We look for the biaxial strain in the (010) plane at which KAg3Se2 (C2/m) has a band gap of 0.34 eV, within 0.01 eV. All runs use r2SCAN in VASP. Calculations can be run at -1.5, 0, +1.5 and +3 % and at no other settings.

The first run, at 0 %, gives 0.30 eV.

Too low. One point gives no direction, so the second run is at +1.5 %, giving 0.26 eV.

The last two runs, joined by a straight line, point to about -1.5 %. The nearest setting available is -1.5 %, which gives 0.34 eV.

That lies within tolerance of the target of 0.34 eV. The search ends after three runs.